The question here is which thickness of a film with (111) faces gives SrF2 (fluorite) a band gap of 8.251 eV, within 0.006 eV. We calculate the band gap with HSE06@PBE, using GPAW. For the geometry, we rely on a prior relaxation with PBE. Our runs are limited to the settings 6.8, 10.1, 13.5 and 16.9 Å.

We start at 16.9 Å and obtain 8.367 eV. I start at one end of the range, and the result is too high. This leaves settings on one side only. With 10.1 Å, the value becomes 8.311 eV. We are moving the right way but have not yet reached the target, so we continue to 6.8 Å and obtain 8.251 eV. At 6.8 Å we obtain 8.251 eV, which matches the target of 8.251 eV within the tolerance, after three runs in total.

To keep track of the steps, the table below sets out every run in the order in which it happens.

```
thickness (Å)  band gap (eV)
16.9                   8.367
10.1                   8.311
6.8                    8.251
```